Screening of crystals that contain lead for a target band gap

A band gap of 3.94 eV, within 0.20 eV, is the target for a search among 16 crystals that contain lead. Each candidate is calculated in turn with HSE06 in VASP. Before these calculations, the structures were relaxed with PBEsol. For every candidate, the mean atomic mass is available in advance, as listed here.

```
candidate            mean atomic mass (u)
CaZrTiPbO6 (Pm)                      48.2
K8TiPbO8 (P1)                        38.7
Li2GePbS4 (I-4)                      52.7
Pb3TeSeS (I4mm)                     143.4
ZnPb5SeS5 (P2)                      111.7
CoCu2PbSe4 (I-42m)                   88.6
HgPb3Te3Se (Amm2)                   160.5
SrMo2PbO8 (I-4)                      51.2
Pb8Te7S (Pmmm)                      161.4
Cd2PbTe3 (P3m1)                     135.8
Ti2SiPb3O9 (P4/mmm)                  59.3
ScTaPb2O6 (Amm2)                     73.6
Cs2PbCl6 (Fm-3m)                     76.2
CsPbBr3 (Pnma)                      116.0
BaHf2PbO6 (Amm2)                     79.8
BaTi2PbO6 (Amm2)                     53.6
```

A trend is known from earlier results for crystals that contain lead: a higher mean atomic mass mostly goes with a smaller band gap. It is applied here to guide the choice. The band gap of HgPb3Te3Se, taken first, comes out as 0.47 eV. A lower mean atomic mass is sought because the last value is too low. The candidate ScTaPb2O6 (73.6 u) is taken and gives 3.88 eV. The target of 3.94 eV is met, so this is the crystal that was looked for.